The aim is to find which of 9 crystals that contain lead has a band gap of 2.3 eV, within 0.1 eV. The band gap is calculated for one candidate at a time with WC in GPAW 26.7.0. Before the present calculations, each structure was relaxed with PBE.

The following table gives the known mean atomic mass of each candidate.

| candidate | structure | mean atomic mass (u) |
|---|---|---|
| Ti2SnPb3O9 | Cm | 65.3 |
| CuPb2O3 | Immm | 87.7 |
| Pb2SeS | R-3m | 131.4 |
| Ta2PbO6 | R3 | 73.9 |
| CdPbS2 | P4/mmm | 95.9 |
| ZrTiPb2O6 | P4/mmm | 64.9 |
| ZrTiPb2O6 | I4mm | 64.9 |
| PbTiO3 | I4/m | 60.6 |
| Na2Pb6BiSbO12 | R-3 | 82.4 |

The candidates are crystals that contain lead. For such crystals that contain lead, earlier results link a higher mean atomic mass with a smaller band gap in most cases. The choice relies on this link.

The search starts with CdPbS2, which gives 0.0 eV.

Since the value is below the target, a crystal with a lower mean atomic mass is chosen next. This is PbTiO3 (60.6 u), which gives 2.3 eV.

This crystal meets the target, which ends the search.